Which of 11 crystals that contain phosphorus has a band gap of 1.638 eV, within 0.040 eV? To answer this, HSE06@PBE calculations in GPAW were run for one candidate at a time. Before these calculations, the structures were relaxed with PBE. The table below gives the known mean atomic mass of every candidate.

| candidate | structure | mean atomic mass (u) |
|---|---|---|
| Al3GaB2P6 | Pm | 29.84 |
| Zn2GeP2Cl2 | C2 | 48.03 |
| ZnSnAsP | I2_12_12_1 | 72.50 |
| Ga4AsP3 | P-43m | 55.84 |
| Al2Ga3Sb4P | Cm | 78.11 |
| Al3GaInAs3P2 | Cm | 55.22 |
| Al2SbP | Cm | 51.67 |
| AlGa5As5P | P3m1 | 65.10 |
| GaInP2 | Pmn2_1 | 61.62 |
| GaB2P3 | Cmc2_1 | 30.71 |
| Ga5InAs3P3 | P3m1 | 65.09 |

Among crystals that contain phosphorus, a higher mean atomic mass had mostly gone with a smaller band gap in earlier results. The search used this as a guide, within crystals that contain phosphorus only.

The first candidate was Ga5InAs3P3, with a calculated band gap of 1.196 eV. Below target, so the search moved to a lower mean atomic mass: Zn2GeP2Cl2 (48.03 u) gave 1.456 eV. The last two results, joined by a straight line, pointed to a mean atomic mass of about 36.09 u. Among the remaining crystals, GaB2P3 was closest at 30.71 u, giving 0.936 eV. GaB2P3 did not follow the rule of thumb: its result moved away from the target. Factors besides the mean atomic mass played a part, and further candidates were calculated. Since the value fell short of the target, Al3GaB2P6 was chosen for its lower mean atomic mass of 29.84 u. Its result was 1.645 eV. The match was found here, after four runs.